We wish to determine the pressure that brings the density of ZnS (zinc blende) to 4.50 g/cm³, to within 0.01 g/cm³. The calculations are made in UPET 0.3.1 with PET-OMAD-S. It should be kept in mind that runs are possible at 0, 1.5, 3, 4.5 and 6 GPa and at no other settings.

We begin at 3 GPa and obtain 4.37 g/cm³.

The value so far is too low. We know that pressure raises the density, so the next setting to try is 6 GPa. It gives 4.50 g/cm³. With this result the target is met within the tolerance. In total the search required two runs.